Which of 16 crystals that contain zirconium gives a formation energy of -3.29 eV/atom? We accept results within 0.10 eV/atom. Calculations use r2SCAN in VASP, one candidate at a time. The table below shows the mean nearest-neighbour distance for each candidate. These values come from earlier calculations.

```
candidate    structure  mean nearest-neighbour distance (Å)
Zr2HfSe6         P-3m1                                 2.81
Zr2AlRh4Sb        R-3m                                 2.65
ZrTi2MoC4         C2/m                                 2.18
ZrHfSi2           Pmmm                                 2.71
ZrVN2             P3m1                                 2.16
Zr3HfSi2Ge2         Pm                                 2.64
ZrRuP            P-62m                                 2.55
ZrTi3Se8          C222                                 2.54
ZrRe2         P6_3/mmc                                 2.75
Sr3Zr2RuO9      P4/mmm                                 2.19
ZrHfNb2O8         Amm2                                 2.05
ZrTiSi2           Cmmm                                 2.64
BaSrZr2O6         Amm2                                 2.24
ZrHfNbVO8          I-4                                 1.96
Zr2TaAlW4       P4/mmm                                 2.81
Zr3HfNbC3N2       Imm2                                 2.26
```

We pick candidates using earlier results for crystals that contain zirconium. In that group, mean nearest-neighbour distances and formation energies mostly rise together.

The search begins with Zr3HfSi2Ge2, which gives -0.89 eV/atom.

The result is above the target. The next candidate should have a smaller mean nearest-neighbour distance. We take ZrHfNb2O8, whose mean nearest-neighbour distance is 2.05 Å, and get -3.20 eV/atom.

This crystal meets the target of -3.29 eV/atom within the tolerance. We stop here, after two runs.